This section searches 9 crystals of space group Pmmn for a lattice parameter a of 3.1512 Å ± 0.0300 Å. Calculations use WC in SIESTA, one candidate at a time. Mean atomic mass of the candidates, known in advance:

| candidate | mean atomic mass (u) |
|---|---|
| HfNiGe2 | 95.6 |
| NaCd | 67.7 |
| HfTiGe2 | 92.9 |
| Cu3Sn | 77.3 |
| CoNiSi4 | 38.3 |
| Ta2O5 | 63.1 |
| CaZnS2 | 42.4 |
| ZrHfGe2 | 103.7 |
| CaZnO2 | 34.4 |

In earlier results for crystals of space group Pmmn, mean atomic mass and lattice parameter a mostly rise together: a higher mean atomic mass means a larger lattice parameter a. This informs which candidate is tried. Candidate 1: ZrHfGe2, result 3.9319 Å. Above target. A candidate with a lower mean atomic mass is taken: CoNiSi4, mean atomic mass = 38.3 u, giving 3.7813 Å. The result exceeds the target. The next choice, CaZnO2, has a lower mean atomic mass of 34.4 u and gives 3.1703 Å. The result matches 3.1512 Å, so this crystal is the one sought. The search ends after three runs.